The question is at which strain along [11-20] under uniaxial stress the volume per atom of CsRbHfF6 (P3m1) reaches 20.052 Å³, within 0.010 Å³. I answer it with PBE calculations in Quantum ESPRESSO 7.5. The set of settings I can compute is fixed to 0, +1, +2 and +3 %, and no other setting can be checked.

At 0 %, the first calculation yields 19.905 Å³. So far the value is too low. It is known that stretching a crystal usually gives it more volume. I therefore choose +2 % as the next setting and obtain 20.059 Å³. This is within the tolerance, so I stop here. Interpolated between the runs, the value of exactly 20.052 Å³ lies at about +1.91 %.